Search for the biaxial strain in the (0001) plane that brings the band gap of Al3InO6 (R3) to 3.49 eV, within 0.03 eV, using PBEsol calculations in GPAW. The available settings are -1.2, 0, +1.2 and +2.4 %. No runs are possible between or beyond them.

First run at 0 %: 3.64 eV.

Too high so far, and one run does not show which way to move. Second run at +2.4 %: 3.28 eV.

The last two runs, joined by a straight line, meet the target at roughly +1.0 %. Using +1.2 %, the nearest available, gives 3.48 eV.

That meets the target of 3.49 eV within tolerance. No further runs needed.

Each of the runs above appears in the following table, in chronological order.

```
strain (%),band gap (eV)
0,3.64
2.4,3.28
1.2,3.48
```